To find the strain along [11-20] under uniaxial stress that gives ZrVC2 (R-3m) a density of 6.598 g/cm³ (within 0.006 g/cm³), I ran UPET 0.3.1 with PET-OMAD-S at several settings. Keep in mind that the settings are limited to -3.6, -2.4, -1.2 and 0 %.

I began with a run at -3.6 %. It came out at 6.643 g/cm³. The value so far is too high. We know that stretching a crystal usually lowers its density. So I tried -2.4 % next. It gives 6.600 g/cm³. This lies within the tolerance of the target. The search took two runs.